### Share of Bi replaced by Sn as a control parameter for the lattice parameter c of InBi (P4/nmm)

Aim of this experiment: find the share of Bi replaced by Sn that brings the lattice parameter c of InBi (P4/nmm) to 4.838 Å (tolerance 0.007 Å). Method: PBEsol, as implemented in Quantum ESPRESSO. No settings other than 0, 6.25, 12.5 and 25 % can be used for a run.

Run 1 is made at 25 %. Result: 4.744 Å. We started at the edge of the range of settings, and the value obtained there falls short of the target. This leaves only one side open. The second step therefore takes 12.5 %, and the calculation returns 4.835 Å. The target is reached within the tolerance after two runs, and the search is complete.